**Looking among crystals of space group Pmmm for one with a given maximum atomic spin moment**

Out of 11 crystals of space group Pmmm, which one has a maximum atomic spin moment of 2.3 μB within 0.1 μB? Candidates are calculated one at a time with WC in FLEUR to answer this. The geometries used here come from an earlier relaxation with PBEsol.

From earlier calculations, the density of states near the Fermi level of each candidate is already known:

```
candidate,DOS within 0.2 eV of the Fermi level (states/eV per atom)
AlCoNiPt,1.0
AlCoNiIr,1.2
FeNi2Pt,1.1
MnInNiRh,0.4
AlRhRu,1.3
MnFeNi2,1.2
Mn4AlGa3,0.5
SrCaMn2O5,0.1
Fe2NiPt,0.6
Co2PdPt,1.1
Mn2AlCu,0.8
```

The choice of candidates is guided by earlier results for crystals of space group Pmmm, in which a higher density of states near the Fermi level has mostly gone together with a smaller maximum atomic spin moment.

The first candidate is SrCaMn2O5, and its maximum atomic spin moment comes out at 2.9 μB. The result is too high, so a crystal whose density of states near the Fermi level is higher comes next. That is Mn4AlGa3 (0.5 states/eV per atom), which gives 2.4 μB. This crystal fits the requirement, so no further candidates need to be checked.